Screening crystals of space group Pmn2_1 for a target formation energy

We have 15 crystals of space group Pmn2_1 and want the one whose formation energy is -2.591 eV/atom, give or take 0.100 eV/atom. Each candidate is calculated separately with r2SCAN in the unnamed code.

For each candidate the mean atomic mass is already available:

| candidate | mean atomic mass (u) |
|---|---|
| InHO2 | 36.96 |
| OsTeSe | 132.27 |
| Ni3RuSiGe | 62.98 |
| ZnAg2SiS4 | 54.68 |
| PtSnSb | 145.18 |
| HfVB2 | 62.76 |
| Ni4SiGe | 55.91 |
| FeNiB2 | 34.04 |
| ZrTiN | 51.03 |
| HfTiB2 | 61.99 |
| Ga3In3Sb2As2P2 | 84.08 |
| FePI | 71.24 |
| CoCuGe2 | 66.93 |
| TiWO5 | 44.53 |
| Li3PO4 | 14.47 |

A rule of thumb from earlier work on crystals of space group Pmn2_1: where the mean atomic mass is higher, the formation energy is mostly higher. This guides the choice here. First up is ZnAg2SiS4, with a formation energy of -0.620 eV/atom. The result is above the target, so I moved to a crystal with a lower mean atomic mass, namely Li3PO4 (14.47 u). That gives -2.589 eV/atom. So this crystal is the one, found after two runs.